# Finding the biaxial strain in the (001) plane that gives YScSi2O7 (C2) a wanted minimum direct gap

Here we search for the biaxial strain in the (001) plane that gives YScSi2O7 (C2) a minimum direct gap of 5.22 eV, within 0.02 eV, using r2SCAN+D3(BJ)-ATM in the unnamed plane-wave code. The crystal structures were relaxed beforehand with another method, r2SCAN. Keep in mind that runs can be done at 0, +1.2, +2.4 and +3.6 % and nowhere in between.

The search begins at 0 %, which gives 5.51 eV. The first result, taken at an end of the range, was too high. That leaves settings on one side only, so we go on with +1.2 %, which yields 5.36 eV.

Draw a straight line through the last two results: it hits the target near +2.3 %. The nearest setting we can use is +2.4 %, and it gives 5.21 eV. That is close enough to 5.22 eV, so we stop.